**Screening crystals that contain molybdenum for a wanted density**

Target: a density of 9.574 g/cm³, within 0.200 g/cm³, for one of 9 crystals that contain molybdenum. Calculations are done one at a time with PBE in GPAW.

Known mean atomic masses of the candidates:

\begin{tabular}{lrr}
\hline
candidate & structure & mean atomic mass (u) \\
\hline
TaReMo2P4 & Pmm2 & 85.37 \\
Pt2Mo & Immm & 162.04 \\
Mo2AsP & Pmc2\_1 & 74.45 \\
TaNbMo2As4 & Pm & 95.68 \\
Hf3MoC4 & Pm-3m & 84.93 \\
TaMo3 & P4/mmm & 117.20 \\
MoPbO4 & Cmmm & 61.19 \\
AlMo4Se8 & F-43m & 80.20 \\
NbCo6Mo & P-6m2 & 67.81 \\
\hline
\end{tabular}

Guide for the choice: in earlier results for crystals that contain molybdenum, mean atomic mass and density mostly rise together.

Run 1 is Pt2Mo. Result: 17.519 g/cm³. To bring the value down, TaReMo2P4 is chosen (mean atomic mass 85.37 u, lower). Result: 9.576 g/cm³. That matches. Search done after two runs.